The question here is which of 12 films that contain tellurium has an electron affinity of 2.457 eV, within 0.060 eV. The electron affinity is calculated with AM05 in SIESTA, for one candidate at a time.

Previous calculations have already established the band gap of the candidates, and these values are listed here.

```
candidate            crystal structure                    film  band gap (eV)
Cd3Hg3Te2S4(11-20)                   –   7 Å, S at the surface           0.75
PtTe2(10-10)                 CdI2 type                   3.5 Å           0.50
Hg2TeS(11-20)                      R3m                   8.8 Å           0.99
Cd3Hg3Te2Se4(11-20)                  –  7 Å, Se at the surface           0.97
ZnTe(11-20)                   wurtzite                   8.6 Å           2.34
MgTe(10-10)                  NiAs type                  14.7 Å           1.27
Cd3TeSeS(010)                       Cm                   4.3 Å           2.27
KInTe2(101)                     I4/mcm                  11.3 Å           1.27
SrMgTeSe(11-20)                    R3m                   8.7 Å           1.93
HgCdTe2(11-20)                       –  7 Å, Te at the surface           1.30
Zn5TeSe2S2(100)                  I-4m2                   6.1 Å           1.69
CdHgTeSe(11-20)                    R3m                   8.9 Å           1.07
```

Earlier results for films that contain tellurium show that those with a larger band gap mostly have a smaller electron affinity. This guides the choice among the candidates.

1. A first calculation, for KInTe2(101), gives 3.341 eV.
2. Since the result exceeds the target, we turn to a larger band gap and take SrMgTeSe(11-20), with 1.93 eV, which gives 2.421 eV.

With this value inside the tolerance, the crystal in question has been found.